The aim here is to find the biaxial strain in the (010) plane for which BN (Fmm2) has a minimum direct gap of 6.30 eV, within 0.01 eV, using G0W0@PBEsol calculations in VASP 6.6.1. The calculations start from structures that had been relaxed with rev-vdW-DF2. Runs are limited to -1, -0.5, 0, +0.5 and +1 %, and no intermediate settings are available.

The initial calculation at +0.5 % yields 6.20 eV. As the result is too low and the direction of change is not yet known, a second calculation follows at -0.5 %. It yields 6.30 eV. The target value is thus reached within the tolerance, and the search ends at this point.